This search goes through 13 crystals of space group P4/nmm that contain iron to find a net spin moment per atom of 1.5 μB, within 0.1 μB. We calculate the net spin moment per atom with PBEsol in VASP for one crystal at a time. For each candidate, the volume per atom is already known from earlier calculations:

| candidate | volume per atom (Å³) |
|---|---|
| NdFePO | 14.50 |
| FeRu | 12.11 |
| MnFe | 10.70 |
| FeCoPtMo | 12.94 |
| AlFe2Co4Si | 10.92 |
| CsFeSb | 36.49 |
| CeFeSi | 17.45 |
| FeCo | 10.80 |
| Sr2FeClO3 | 15.36 |
| AlInFe2Co4 | 11.93 |
| CeFePO | 14.28 |
| FeW | 13.29 |
| ZnAlFe2Co4 | 11.05 |

The choice follows a trend from earlier results for crystals of space group P4/nmm that contain iron: those with a larger volume per atom mostly have a smaller net spin moment per atom.

Starting with NdFePO, we find a net spin moment per atom of 0.7 μB.

The result lies below the target. We therefore turn to MnFe, whose volume per atom of 10.70 Å³ is smaller, and obtain 1.5 μB.

That matches the target of 1.5 μB, and the search stops after two runs.